Here is the search for a minimum direct gap of 1.5 eV, within 0.1 eV, among 16 crystals that contain tellurium. Each candidate was calculated in turn with HSE06+D3(BJ) in VASP. Relaxation of the structures was done earlier, with r2SCAN+D3(BJ). For guidance I had the mean atomic mass of all candidates already, as in this table.

| candidate | mean atomic mass (u) |
|---|---|
| Al2TeSe (R3m) | 65.1 |
| Sn3TeSe8 (R-3m) | 93.0 |
| Sb4Te5Se (P2/m) | 120.4 |
| ZnTe (R-3m) | 96.5 |
| Sb4Te3Se3 (C2/m) | 110.7 |
| Ga2TeSe (P-3m1) | 86.5 |
| InTe (R3m) | 121.2 |
| Te2C (Pbcn) | 89.1 |
| GaTe (P6_3/mmc) | 98.7 |
| MgTe (R-3m) | 76.0 |
| BiTeI (P3m1) | 154.5 |
| AlSnTe3 (P-31m) | 105.7 |
| WTeS (R3m) | 114.5 |
| PTeI (P3m1) | 95.2 |
| Bi2TeSe2 (C2/m) | 140.7 |
| BeTe (P-3m1) | 68.3 |

Among crystals that contain tellurium, a higher mean atomic mass has mostly gone with a smaller minimum direct gap in earlier results. That steered which candidate I picked next.

1. First up was InTe, with a result of 1.0 eV.
2. Too low, so I picked AlSnTe3, whose mean atomic mass of 105.7 u is lower. Its result was 1.3 eV.
3. Drawing a straight line through the last two points suggests a mean atomic mass of roughly 95.4 u. The closest remaining candidate is PTeI, at 95.2 u, which gave 1.3 eV.
4. With the result too low, Te2C came next because of its lower mean atomic mass (89.1 u). It gave 1.4 eV.

This one fits, and the search ended after four runs.